The electron affinity of Sn2SeS3 (single layer) should come to 5.47 eV, within 0.02 eV. I searched for the strain along a shortest lattice vector under uniaxial stress that does this, using LDA in CP2K. Keep in mind that the settings are limited to 0, +1.5, +3 and +6 %.

I began with a run at +3 %. It came out at 5.64 eV.
The value was too high. With one point I didn't know the direction, so I tried +1.5 %. That gave 5.53 eV.
A straight line through the two latest results hits the target near +0.7 %. The nearest setting is 0 %, and there the result was 5.47 eV.
This lies within the tolerance of the target. The search took three runs.